The task is to find the strain along [001] under uniaxial stress that brings the transverse strain of MoSi2 (I4/mmm) to 0.23 %, within 0.04 %. Each run uses PBE in CP2K 2026.2. Runs are possible at -2.4, -1.2, +1.2 and +2.4 % only.

At +2.4 %, the first calculation gives -0.41 %. So far the result is too low, and a crystal that is stretched in one direction usually shrinks across it. The next run therefore uses -1.2 % and yields 0.21 %. This meets the target of 0.23 % within the tolerance, so no further run follows.